Runs in UPET with PET-MAD-S 1.6 are used to find the pressure at which the volume per atom of LiTaO3 (R-3c) comes to 10.46 Å³, to within 0.05 Å³. The available settings are 0, 4, 8, 12 and 16 GPa, and no others.

A first run is made at 16 GPa. It gives 9.75 Å³. So far the result is too low. It is known that pressure lowers the volume per atom. The search therefore moves to 12 GPa, which gives 9.92 Å³. Drawing a straight line through the last two results puts the target near -0.7 GPa. At 0 GPa, the nearest available, the value is 10.58 Å³. A straight line through the two latest points meets the target at roughly 2.2 GPa. Next is 4 GPa, the nearest available, giving 10.33 Å³. No setting meets the tolerance. The target of 10.46 Å³ lies between the results for 0 GPa and 4 GPa, which are neighbouring settings, but neither is close enough. The nearer is 0 GPa, at 10.58 Å³. A straight line between the two results reaches 10.46 Å³ at about 1.9 GPa.